**Looking through crystals that contain nickel for a target density**

You wanted to know which of the 11 crystals that contain nickel has a density of 8.28 g/cm³, within 0.06 g/cm³. Since the density has to be calculated for one candidate at a time, I ran them one after another with MEAM in LAMMPS 22 Jul 2025. The table below lists the mean atomic mass of each candidate, which was already known.

```
candidate	mean atomic mass (u)
NiCu3 (R-3m)	62.33
FeNi (Cm)	57.27
NiCu (Pmmn)	61.12
Mn5Fe4Co6Ni (Fmmm)	56.90
CoNi (P4/mmm)	58.81
Co2Ni3 (Immm)	58.79
CoNi3 (R-3m)	58.75
FeNi2 (I4/mmm)	57.74
Ni3Pd (P2_1/m)	70.62
NiPd (R-3m)	82.56
Ni5Pd2 (C2/m)	72.33
```

In earlier results for crystals that contain nickel, the ones with a higher mean atomic mass mostly have a higher density too, so I picked candidates with that in mind. To begin with I took FeNi2, which gave 8.46 g/cm³. This was too high, which called for a lower mean atomic mass. I chose Mn5Fe4Co6Ni at 56.90 u, and the result was 8.19 g/cm³. To bring the value up, the next candidate needed a higher mean atomic mass, so I took FeNi (57.27 u), which gave 8.26 g/cm³. This is therefore the crystal the search was meant to find, reached after three runs.